# Setting the lattice parameter a of Al (P6_3/mmc) by pressure

For Al (P6_3/mmc), I searched for the pressure that gives a lattice parameter a of 2.8109 Å, within 0.0030 Å. The runs used MEAM in LAMMPS. The settings available to me are 0, 1.5, 3 and 6 GPa, and nothing in between.

The first run, at 1.5 GPa, gives 2.8279 Å. The current value is too high. The relevant fact here is that pressure usually shortens the lattice parameters. Following it, the next setting is 6 GPa. That run gives 2.7848 Å. The linear estimate from the last two runs is about 3.3 GPa. I used 3 GPa, the closest setting, and got 2.8124 Å. That is close enough to the target of 2.8109 Å, and I stopped there.